**A survey of crystals that contain strontium for a prescribed formation energy**

The search covers 12 crystals that contain strontium, of which one with a formation energy of −2.204 eV/atom, to within 0.060 eV/atom, is required. Each candidate is calculated individually with LDA in Quantum ESPRESSO 7.5.

The table below gives the mean atomic mass of every candidate, which is known in advance.

```
candidate	structure	mean atomic mass (u)
SrHfFe2O6	P4/mmm	47
Sr2ScNbO6	Amm2	41
SrCaHf2O6	P4/mmm	58
SrRuO3	I4/mcm	47
SrCaZr2O6	P4/mmm	41
Sr2SnPbO6	P4/mmm	60
SrLa3	Cu3Au type	126
Sr2NbPbO6	P4/mmm	57
SrSc2TiO6	R3	32
Sr2ZrNbO6	P4/mmm	46
BaSrZnMoO6	R-3m	48
SrCaTi2O6	P4/mmm	32
```

The choice is guided by a trend in earlier results for crystals that contain strontium: those with a higher mean atomic mass mostly show a higher formation energy.

The search begins with SrSc2TiO6, whose formation energy is calculated to be −3.651 eV/atom. The result lies below the target. A candidate with a higher mean atomic mass is therefore selected, namely Sr2SnPbO6, at 60 u, and its calculation yields −2.233 eV/atom. This identifies the crystal sought, and the search concludes after two runs.